This search uses r2SCAN in the unnamed plane-wave code to find the share of B replaced by Al at which BN (zinc blende) reaches a lattice parameter a of 3.6980 Å within 0.0400 Å. The calculations can only be run at the following settings: 0, 25, 75 and 100 %.

To start, we try 75 %, which gives 4.1922 Å. This is too high, and a single run does not tell us which way to go. So we make a second run, at 0 %, which gives 3.6096 Å.

The target lies between the results at 0 % and 75 %, so we next try 25 %, which lies between them. It gives 3.8208 Å. Here the search stops without success. Settings 0 % and 25 % sit next to each other, and their results fall on either side of 3.6980 Å, but neither is close enough. The nearer one is 0 %, which gave 3.6096 Å. Drawing a straight line between the two results puts the target at roughly 10 %.